A crystal with a band gap of 2.2 eV (tolerance 0.1 eV) is sought among 12 crystals that contain aluminium. Each candidate is calculated in turn, using PBE in FLEUR MaX-R8.1. The crystal structures had been relaxed beforehand with LDA. Known mean atomic masses of the candidates:

```
candidate,mean atomic mass (u)
Al2CoNi (P4/mmm),42.9
CrAl2Fe (P4/mmm),40.5
NbAl6Co (C2/m),39.2
Sc2AlGaIn2N6 (C2),41.7
ScZnAlO4 (Imma),28.8
GaAlN2 (P-6m2),31.2
LiAlPbBi2 (Pmmm),131.8
Al4Ni2AgRh (P4/mmm),54.5
Al4GaInN6 (P3m1),31.4
Al2GaInO6 (R3),33.5
Sc2AlGaO6 (P-6m2),28.3
AlInO3 (R32),38.0
```

The selection was guided by earlier results for crystals that contain aluminium, according to which those with a higher mean atomic mass mostly have a smaller band gap.

The first candidate is LiAlPbBi2. Its band gap comes out as 0.0 eV.

This is too low, so a crystal with a lower mean atomic mass is taken next: Al2CoNi, with 42.9 u. It gives 0.0 eV.

Below target, hence a candidate with a lower mean atomic mass: Sc2AlGaO6 (mean atomic mass 28.3 u) gives 3.5 eV.

The target corresponds, by a straight line through the two latest results, to a mean atomic mass of about 33.7 u. Al2GaInO6 is closest at 33.5 u. It gives 3.4 eV.

To bring the value down, Sc2AlGaIn2N6 is calculated (mean atomic mass 41.7 u, higher): 2.3 eV.

This matches the target within the tolerance, and the search ends with this crystal.